Problem: find the strain along [1-100] under uniaxial stress for which the density of GaInSb2 (P3m1) is 5.40 g/cm³, within 0.01 g/cm³. Method: calculations with PBE, carried out in VASP. Only the settings -2, -1, 0, +1 and +2 % are available for the runs, so the answer has to be one of these.

The search begins with a run at 0 %, which gives 5.34 g/cm³. The value so far is too low. Since stretching a crystal usually lowers its density, the next setting to try is −2 %, which gives 5.40 g/cm³. The result at −2 %, 5.40 g/cm³, lies close enough to 5.40 g/cm³. The search ends here.